### Density of Si4Sn (Cm) versus biaxial strain in the (010) plane: search for a target value

Target: a density of 3.31 g/cm³ for Si4Sn (Cm), within 0.01 g/cm³. The biaxial strain in the (010) plane is varied, and each run is calculated with PBE in VASP 6.6.1. The available settings are limited to -1, -0.5, 0, +0.5 and +1 %.

At 0 %, the first run yields 3.33 g/cm³.

The result so far is too high. The search continues on the side indicated by the fact that stretching a crystal usually lowers its density, with +0.5 % giving 3.30 g/cm³.

This satisfies the target within tolerance, and the search ends.